Which of 13 crystals of three elements has a mean nearest-neighbour distance of 2.97 Å, within 0.04 Å? The mean nearest-neighbour distance is calculated for one candidate at a time, with r2SCAN in the unnamed plane-wave code. Each candidate's mean atomic mass is available beforehand and is shown in the table.

| candidate | structure | mean atomic mass (u) |
|---|---|---|
| In2Si2O7 | C2/m | 36.2 |
| Cs2TeCl6 | Fm-3m | 67.3 |
| Nb2SnC | P6_3/mmc | 79.1 |
| HfSiC2 | P3m1 | 57.6 |
| LiGaGe | P6_3mc | 49.8 |
| Ge3SnC4 | Pm | 48.1 |
| ZrPdSi | P-62m | 75.2 |
| GaIn3Se4 | Cmmm | 91.3 |
| ZrTiSi2 | Pmn2_1 | 48.8 |
| Fe2PdPt5 | I4/mmm | 149.2 |
| Ti5NbO10 | Amm2 | 30.8 |
| TlBiO3 | Pbcm | 92.3 |
| YAgSn | P-62m | 105.2 |

Since earlier results for crystals of three elements show that a higher mean atomic mass mostly comes with a larger mean nearest-neighbour distance, the candidates are chosen with this in mind.

Starting with ZrPdSi, the mean nearest-neighbour distance is found to be 2.60 Å. The value is below the target, which points to a higher mean atomic mass. Accordingly, YAgSn (mean atomic mass 105.2 u) is calculated and gives 2.95 Å. This agrees with the target of 2.97 Å within the tolerance, which identifies the crystal sought after two runs.